The question is which pressure gives FeSe2 (Pnnm) a mean nearest-neighbour distance of 2.3071 Å, allowing a deviation of 0.0020 Å. I answer it with VASP, at the PBEsol level. I can only run calculations at the following settings: 0, 2, 4 and 6 GPa.

Beginning with 0 GPa, I get 2.3300 Å.

So far the result is too high. It is known that pressure usually brings the atoms closer together. This points me to 4 GPa, and that run gives 2.3081 Å. This is within the tolerance, so I stop here.